NaAgSe (P4/nmm): choosing the biaxial strain in the (001) plane to reach a target strain normal to the plane

For NaAgSe (P4/nmm), we search for the biaxial strain in the (001) plane that brings the strain normal to the plane to -0.61 % within 0.10 %. Each run is a PBE+D3(BJ) calculation in GPAW. We can run the calculation at -1.5, -0.75, +0.75 and +1.5 %, and at no other setting.

Our starting point is -0.75 %, which gives 0.64 %.

The result so far is too high, and a crystal that is stretched in a plane usually gets thinner across it. On that basis the search continues with +1.5 %, which returns -1.27 %.

From the last two runs, a linear estimate gives about +0.72 %. At +0.75 %, the nearest available setting, the result is -0.63 %.

Since this is within the tolerance, we stop here.